**Searching films that contain osmium for a wanted surface energy**

The goal is a surface energy of 2.61 J/m², within 0.06 J/m². The candidates are 10 films that contain osmium. We compute them one by one using PET-OMat-S in UPET.

From earlier calculations, we already know the mean nearest-neighbour distance of each candidate. Here they are.

| candidate | crystal structure | film | mean nearest-neighbour distance (Å) |
|---|---|---|---|
| OsSi(001) | P2_13 | 7.1 Å | 2.42 |
| Al2RhOs(110) | Heusler | 12.7 Å | 2.58 |
| Ba2CaOsO6(110) | Fm-3m | 9.0 Å | 2.15 |
| RuOsB4(110) | Pmm2 | 12.2 Å | 1.90 |
| OsSe2(001) | Pa-3 | 8.9 Å | 2.42 |
| ThOs2Si2(100) | I4/mmm | 8.4 Å | 2.52 |
| HfOs2(10-10) | P6_3/mmc | 9.0 Å | 2.66 |
| OsS2(001) | Pa-3 | 11.3 Å | 2.26 |
| ScOs2(10-10) | P6_3/mmc | 13.4 Å | 2.65 |
| OsSbS(001) | P2_1/c | 11.6 Å | 2.40 |

Earlier results for films that contain osmium show a trend. Those with a larger mean nearest-neighbour distance mostly have a higher surface energy. We use this to guide the choice. First up is OsSbS(001), which gives 1.18 J/m². Below target. We go to HfOs2(10-10), with its larger mean nearest-neighbour distance of 2.66 Å, and get 2.59 J/m². This meets 2.61 J/m² within the tolerance. So the search has found its crystal.